The longitudinal speed of sound of crystals that contain niobium: a targeted search

The aim is to find, among 9 crystals that contain niobium, a crystal whose longitudinal speed of sound is 5.631 km/s to within 0.090 km/s. Candidates were calculated one after another using PET-MAD-S 1.6 in UPET.

The mean atomic mass is available for all candidates and is tabulated here.

```
candidate	mean atomic mass (u)
Nb3Mo2N5 (R-3m)	54.1
HfNbN2 (P6_3/mmc)	74.9
TaNbWC3 (I4mm)	82.3
Nb2AsP (Cm)	72.9
Ta2Nb5VN8 (P3m1)	61.8
Nb4CN3 (Pmn2_1)	53.2
TaNbW2As8 (Cm)	103.4
Ti2NbN3 (P-3m1)	38.4
TaNb2C3 (P-3m1)	67.1
```

Earlier results for crystals that contain niobium show that those with a higher mean atomic mass mostly have a lower longitudinal speed of sound. This tendency guides the choice of the next candidate.

For Nb4CN3, the first candidate, the calculated longitudinal speed of sound is 7.952 km/s. As the result exceeds the target, the search moves to a higher mean atomic mass. The next candidate, TaNbW2As8 (103.4 u), yields 4.805 km/s. To raise the result, a candidate with a lower mean atomic mass is needed. TaNbWC3, at 82.3 u, gives 5.983 km/s. The search ends here without a match. Going by the results so far and the rule that guided the search, the wanted crystal should have a mean atomic mass between 82.3 u and 103.4 u, but none of the untried candidates falls in that range. The closest result was that of TaNbWC3, at 5.983 km/s.